# Selecting one of the crystals that contain iodine by minimum direct gap

Which of 15 crystals that contain iodine has a minimum direct gap of 1.2 eV, within 0.2 eV? To answer this, candidates are calculated one after another using r2SCAN in GPAW. The formation energy of each candidate is known from earlier calculations and is listed below.

\begin{tabular}{lrr}
\hline
candidate & structure & formation energy (eV/atom) \\
\hline
CsI & CsCl type & -1.92 \\
Rb2SnI4BrCl & I4mm & -1.33 \\
BaIF & P4/nmm & -3.27 \\
RbKIBr & P4/mmm & -1.95 \\
CsRbSnI5Br & Imm2 & -1.27 \\
KSrI3 & P4/mbm & -1.96 \\
BaPbPI & Pmm2 & -0.83 \\
K2SnI6 & P2\_1/c & -1.16 \\
SnP2H5CI3 & Amm2 & -0.01 \\
CaI2 & Pnnm & -2.00 \\
Y3C2I & P-3m1 & -0.91 \\
CuAgI2 & I4/mcm & 0.05 \\
SnPbI2F2 & P4mm & -1.61 \\
Cs6S2ICl & P-6m2 & -1.43 \\
Ca4IBr7 & Cm & -2.37 \\
\hline
\end{tabular}

For crystals that contain iodine, previous results indicate that the minimum direct gap is mostly smaller where the formation energy is higher, and the search makes use of this.

The first candidate is BaIF, whose minimum direct gap comes out at 4.5 eV.

This is too high, so a crystal with a higher formation energy comes next: SnPbI2F2, whose formation energy is -1.61 eV/atom. It gives 2.2 eV.

Linear estimate from the last two results: formation energy about -0.89 eV/atom. Closest remaining candidate: Y3C2I, at -0.91 eV/atom. Result: 0.6 eV.

A straight line through the two most recent results gives an estimated formation energy of -1.17 eV/atom for the target. K2SnI6, whose formation energy of -1.16 eV/atom is the nearest available, gives 1.2 eV.

This crystal is therefore the one being looked for.